Among 14 crystals that contain indium, we seek a density of 5.288 g/cm³, allowing a deviation of 0.090 g/cm³. Calculations with PBE+D3(BJ) in GPAW proceed one candidate at a time.

The table below gives the known mean atomic mass of each candidate.

\begin{tabular}{lrr}
\hline
candidate & structure & mean atomic mass (u) \\
\hline
InP & rock salt & 72.9 \\
AlGa2In9Te3Se9 & P31m & 95.6 \\
InH3O3 & P2\_1/c & 23.7 \\
In4TeSeS2 & P3m1 & 91.2 \\
ZnIn2Ag2S5 & P3m1 & 67.1 \\
AlGaIn2Se3S & P3m1 & 74.4 \\
AlGa2InS4 & P3m1 & 51.2 \\
LuIn2Bi2As & P-6m2 & 149.6 \\
InB5P6 & Amm2 & 29.6 \\
Al2InAs2P & Imm2 & 58.3 \\
Ga7InTe3Se5 & P3m1 & 86.3 \\
AlInSeS & Pm & 63.2 \\
GaInTe2 & P3m1 & 109.9 \\
InCuCl4 & P2/m & 53.4 \\
\hline
\end{tabular}

Within crystals that contain indium, a crystal with a higher mean atomic mass mostly also has a higher density, according to earlier results. The choice of the next candidate rests on this.

We begin with InH3O3, which gives 4.111 g/cm³. We are below the target and move to Al2InAs2P, whose mean atomic mass of 58.3 u is higher. This gives 4.104 g/cm³. The result for Al2InAs2P moves away from the target, against the rule of thumb, so the mean atomic mass is not all that counts. We continue the search. Since the result falls short of the target, the next candidate has a higher mean atomic mass. We take AlGa2In9Te3Se9 (95.6 u) and find 5.446 g/cm³. From a linear estimate through the last two points, the target requires a mean atomic mass near 91.2 u. The nearest remaining candidate is In4TeSeS2, at 91.2 u, which gives 5.273 g/cm³. This is the crystal the search looks for, and the search ends after four runs.